### Finding a target substitution energy in cadmium-doped crystals

Which of 14 cadmium-doped crystals has a substitution energy of 5.37 eV, within 0.20 eV? We calculate the substitution energy one candidate at a time with HSE06 in the unnamed plane-wave code. Here is the distance to the site's neighbours of each candidate, taken from earlier calculations.

| candidate | crystal structure | defect | mean distance to neighbours (Å) |
|---|---|---|---|
| Cu2GeS3 | Imm2 | Cd-doped, cell of 30 atoms | 2.520 |
| ZrAg5 | P4/mmm | Cd-doped, cell of 24 atoms | 3.007 |
| Mg3Sc2Ru | P4/mmm | Cd-doped, cell of 54 atoms | 3.140 |
| TaC | rock salt | Cd-doped, cell of 54 atoms | 2.328 |
| TiAu | P4/nmm | Cd-doped, cell of 32 atoms | 3.000 |
| In2Pt | antifluorite | Cd-doped, cell of 24 atoms | 2.812 |
| ZnCu2GeTe4 | I-4 | Cd-doped, cell of 32 atoms | 2.790 |
| Ti3AlC | Pm-3m | Cd-doped, cell of 35 atoms | 2.990 |
| MgSe | zinc blende | Cd-doped, cell of 54 atoms | 2.650 |
| TiAg | P4/nmm | Cd-doped, cell of 32 atoms | 2.956 |
| CaF2 | fluorite | Cd-doped, cell of 48 atoms | 2.359 |
| AlAs | NiAs type | Cd-doped, cell of 48 atoms | 2.757 |
| ZnCu2SiS4 | Pmn2_1 | Cd-doped, cell of 32 atoms | 2.527 |
| ZnAg2I4 | Pmn2_1 | Cd-doped, cell of 28 atoms | 2.811 |

For cadmium-doped crystals, those with a larger distance to the site's neighbours mostly have a lower substitution energy. We use this to choose the next candidate.

The first candidate is Cd-doped ZnAg2I4. Its substitution energy comes out as 0.03 eV.

That falls short. A smaller distance to the site's neighbours should help, so we take Cd-doped TaC with 2.328 Å. It yields 5.40 eV.

This crystal is the one we were looking for.